### Crystals of space group I-4 screened for a given band gap

Calculations with PBE in VASP 6.6.1 were run one candidate at a time to find which of 12 crystals of space group I-4 had a band gap of 2.4 eV, within 0.1 eV.

For all candidates, the mean atomic mass was available in advance, as listed in the following table.

```
candidate   mean atomic mass (u)
CaLa4CdSe8                  95.7
Al2GaBN4                    23.8
ZnIn2S4                     60.5
InAgW2O8                    59.9
AlNO4                       17.5
GeSn5N8                     55.6
BaCaWPbO6                   66.4
BPS4                        28.3
MgCu2SnS4                   49.8
BaCoSnTe4                  117.9
ScTa2AlO8                   46.8
ZnGa2Te4                   102.2
```

Among crystals of space group I-4, earlier results indicated that the band gap was mostly smaller where the mean atomic mass was higher. The search was guided by this. The first candidate was MgCu2SnS4, whose band gap came out at 0.3 eV. The result was below the target, and we moved to a lower mean atomic mass with AlNO4 (17.5 u), which gave 5.7 eV. A linear estimate based on the last two results gave a mean atomic mass of about 37.2 u. BPS4, with 28.3 u, came nearest of the candidates left and gave 2.4 eV. With this result close enough to 2.4 eV, the search among the crystals was complete.